At what pressure does the mean nearest-neighbour distance of Tl3PBr6 (Fm-3m) come to 2.893 Å, within a tolerance of 0.003 Å? This is settled by calculations at the PBE level in VASP. Calculations are, however, available only at 0, 0.5, 1 and 1.5 GPa, so the answer must be drawn from these settings alone.

A first calculation at 1 GPa produces 2.875 Å. 0 GPa is the setting taken next. The reasoning is straightforward: the value is at present too low, and pressure usually brings the atoms closer together. At 0 GPa the calculation gives 2.912 Å. A straight line through the last two runs reaches the target at about 0.51 GPa. The nearest available setting is 0.5 GPa, which gives 2.893 Å. This agrees with the target of 2.893 Å to within the tolerance, and the search ends after three runs.